The question here is which of 11 crystals that contain selenium has a degree of spin polarisation near the Fermi level of 99.90 %, within 4.00 %. The degree of spin polarisation near the Fermi level is calculated with PBEsol in Quantum ESPRESSO, one candidate at a time. All structures were first relaxed with PBE and then used as they were. For each candidate, the mean atomic mass is known in advance, as listed here.

```
candidate   structure  mean atomic mass (u)
RbTiSeO          Pmm2                    57
Cr2TeSe         P-3m1                    78
Fe2TeSe         P-3m1                    80
TaCrSe4          Cmmm                    91
CdNiAu3Se4      P-43m                   120
CrSe        NiAs type                    65
CsTiSeO          Pmm2                    69
KLaRu2Se6      P4/mmm                    85
CdNiAg3Se4      P-43m                    90
MnSnSe3            R3                    82
Li2VSe2         P-4m2                    45
```

For crystals that contain selenium, a higher mean atomic mass mostly goes with a lower degree of spin polarisation near the Fermi level, as earlier results show. We use this to choose among the candidates.

The first candidate is CdNiAu3Se4, and its degree of spin polarisation near the Fermi level comes out as 4.13 %. The result is too low. Following the rule of thumb, we pick CsTiSeO, which has a lower mean atomic mass of 69 u, and obtain 91.37 %. From a linear estimate based on the last two candidates, a mean atomic mass of about 64 u should meet the target. The nearest remaining crystal is CrSe, with 65 u, and its result is 37.79 %. Here the rule of thumb fails: CrSe lies further from the target, which shows that the mean atomic mass is not the only factor. Since the result is too low, we move to Li2VSe2, whose mean atomic mass of 45 u is lower. Its result is 98.99 %. This crystal is the one we were looking for, found after four runs.